At which number of layers does the ionisation energy of SnO (Pnma) reach 5.08 eV, within 0.02 eV? This is determined here through rVV10 calculations in VASP. Results can be obtained at 1, 2, 3 and 4 layers. Intermediate or additional settings are not available.

A first calculation is made at 2 layers, with the result 5.31 eV.

The value exceeds the target, and one run alone does not indicate the direction of change. A second run at 4 layers yields 5.07 eV. The target is thereby reached within the tolerance, which ends the search after a total of two runs.